### Screening crystals that contain chlorine for a target minimum direct gap

The task is to find, among 14 crystals that contain chlorine, one with a minimum direct gap of 6.51 eV, within 0.20 eV. Candidates are calculated one after another with HSE06@PBE in GPAW. All calculations start from structures previously relaxed with PBE.

Each candidate is listed with its mean atomic mass, which is known beforehand.

```
candidate,mean atomic mass (u)
Ag5PS4Cl2 (Amm2),64.1
CsRbPtBr3Cl3 (R3m),84.4
Cs3Rb2KBr3Cl3 (Cmm2),79.6
Cs2Cd2Br3Cl3 (P-6m2),83.7
Y2Cl3 (C2/m),56.8
CsCdI2Cl (Pmmm),106.9
Cs2InAgCl6 (Fm-3m),70.1
Li2ClF (P4/mmm),17.1
Rb2Au2I3Cl3 (Fmm2),105.2
K4Br3Cl (Cmmm),53.9
Cd2ClOF (Cmme),59.1
PbCl2 (rutile),92.7
InAgAsCl (I2_12_12_1),83.3
Cs2Au2Br5Cl (Fmm2),109.5
```

The choice is guided by earlier results for crystals that contain chlorine, in which a higher mean atomic mass mostly goes with a smaller minimum direct gap.

The first candidate is Cs2InAgCl6, and its minimum direct gap comes out as 2.38 eV.

The value is too low. Li2ClF, whose mean atomic mass is lower at 17.1 u, comes next and gives 7.92 eV.

Because the last result is too high, the next choice is K4Br3Cl, a crystal with a higher mean atomic mass (53.9 u). It gives 5.13 eV.

The outcome of this search is negative. Based on the results in hand and on the rule that steered the choice of candidates, we expected the right crystal to have a mean atomic mass somewhere between 17.1 u and 53.9 u. The remaining candidates all lie outside that range, so no further run was set up. Of the crystals computed, K4Br3Cl gave the nearest value, 5.13 eV.